This entry documents a search for the strain along [100] under uniaxial stress at which ZrHfSi2O8 (I-4m2) attains a band gap of 6.790 eV (tolerance 0.006 eV), using HSE06@PBE in GPAW 26.7.0. The crystal structures were relaxed beforehand with PBE. Results exist for the settings -1.2, 0, +1.2 and +2.4 % only. Intermediate settings were not computed.

Starting at 0 %, the value obtained is 6.835 eV.
This is above the target. Since one run does not show which direction to take, a second run is made at −1.2 %, giving 6.872 eV.
On a straight line through the last two results, the target lies at approximately +1.5 %. At +1.2 %, the closest available setting, the value is 6.793 eV.
The search therefore ends, having required three runs in total.